**Search over strain along [001] under uniaxial stress for a chosen minimum direct gap of BaCl2 (fluorite)**

The minimum direct gap of BaCl2 (fluorite) depends on the strain along [001] under uniaxial stress, and PBE+D3(BJ) runs in SIESTA are used to find where it reaches 5.87 eV, within 0.01 eV. The workflow accepts 0, +0.5, +1 and +1.5 % as settings and no others.

The search starts at 0 %, where the result is 5.95 eV. With the first run at an end of the range and its value too high, only one direction is left to explore. The workflow continues with +0.5 %: 5.93 eV. Not far enough yet, so the search continues in the same direction to +1 %, which gives 5.90 eV. From the last two runs, a linear estimate places the target at about +1.50 %. At +1.5 %, the nearest setting available, the result is 5.87 eV. This is within the tolerance of the target, and the search ends after four runs.